We searched 9 point defects in crystals that contain oxygen for one with a change in volume per atom of 1.899 %, within 0.100 %, computing the change in volume per atom of each candidate in turn with PBEsol in the unnamed code.

From earlier calculations, the candidates have the following values of distance to the site's neighbours.

```
candidate   crystal structure                      defect  mean distance to neighbours (Å)
Ba2LaRuO6                 P-1  Cl-doped, cell of 40 atoms                             2.38
K2CO3                    C2/c                     8.33% B                             1.37
MgZnSn2O6                  R3  Al-doped, cell of 40 atoms                             1.93
MgZn5O6                  P3m1  Ag-doped, cell of 36 atoms                             2.21
Ba2In2O5                 Ima2   S-doped, cell of 36 atoms                             2.42
CaAl2O4                P2_1/m  Bi-doped, cell of 28 atoms                             2.59
Ta2O5                    Cmmm   C-doped, cell of 28 atoms                             2.08
ZrO2                   rutile   F-doped, cell of 24 atoms                             2.28
Na2Cu2TeO6               C2/m  Ta-doped, cell of 44 atoms                             2.00
```

Among point defects in crystals that contain oxygen, a larger distance to the site's neighbours has mostly gone with a larger change in volume per atom in earlier results, and this guides which candidate to try.

For F-doped ZrO2, the first candidate, the change in volume per atom is 1.121 %.

Since the result is too low, we chose S-doped Ba2In2O5, whose distance to the site's neighbours is larger at 2.42 Å, and obtained 3.302 %.

A straight line through the last two results puts the target at a distance to the site's neighbours of about 2.33 Å. Of the remaining candidates, Cl-doped Ba2LaRuO6 (2.38 Å) comes nearest, and it gives 1.631 %.

Taken together, the results so far and the rule guiding the search place the wanted crystal at a distance to the site's neighbours between 2.38 Å and 2.42 Å, but none of the remaining untried candidates falls in that range. The closest result was that of Cl-doped Ba2LaRuO6, at 1.631 %, so the search ends here after three runs without a match.